Screening of crystals of space group Cmmm for a given volume per atom

We screen 12 crystals of space group Cmmm for a volume per atom of 17.31 Å³, with a tolerance of 0.40 Å³. Each calculation uses PBEsol in VASP and treats a single candidate.

The mean atomic mass is already known for every candidate, as listed below.

| candidate | mean atomic mass (u) |
|---|---|
| CsAsI4 | 119.24 |
| Ni3PtSi8 | 49.65 |
| ZrW | 137.53 |
| TaAsSe2O2 | 74.30 |
| Pt2PbO3 | 107.56 |
| Ti2SiGe | 49.11 |
| HfTa3O8 | 70.78 |
| Zr3HfN4 | 63.52 |
| Fe3Co | 56.62 |
| NbVO4 | 34.64 |
| NaMnH4 | 13.66 |
| LaGa2Ni | 84.26 |

Previous results on crystals of space group Cmmm indicate that the volume per atom is mostly larger where the mean atomic mass is higher. The search relies on this trend.

Our first candidate, LaGa2Ni, yields 19.16 Å³. The value lies above the target, so we move to a lower mean atomic mass. TaAsSe2O2 has 74.30 u and gives 17.16 Å³. With this result inside the tolerance, the search identifies this crystal and stops.